Target for this search: a mean nearest-neighbour distance of 1.8758 Å for SiC (P6_3mc), within 0.0020 Å, set by choosing the biaxial strain in the (11-20) plane. The runs are done with PBEsol in GPAW. We can run the calculations at -1.6, -0.8, 0, +0.8 and +1.6 %, and at no other settings.

At 0 %, the first result is 1.8879 Å. Our value at this stage is too high, and stretching a crystal usually moves its atoms apart. The next setting is therefore -1.6 %, with a result of 1.8670 Å.

Next, -0.8 % is chosen as the setting nearest to -0.93 %, where a straight line through the last two runs meets the target. It gives 1.8772 Å. Here the result falls within the tolerance around the target 1.8758 Å, and the search ends.